AlGa2N3 (Cm): setting the volume per atom through the choice of biaxial strain in the (001) plane

Which biaxial strain in the (001) plane brings the volume per atom of AlGa2N3 (Cm) to 11.594 Å³, within 0.020 Å³? Calculations with MACE-MPA-0 in MACE can answer this. Please keep in mind that only -1.5, -0.75, 0, +0.75 and +1.5 % can be computed. Intermediate settings are not accessible.

At 0 %, the calculation gives 11.362 Å³. Because stretching a crystal usually gives it more volume, and the current value is too low, the appropriate next step is +0.75 %. The run there gives 11.474 Å³.

A straight line through the last two runs reaches the target at about +1.55 %. The nearest available setting is +1.5 %, which gave 11.586 Å³. That is close enough to the target of 11.594 Å³, and the search concludes after three runs.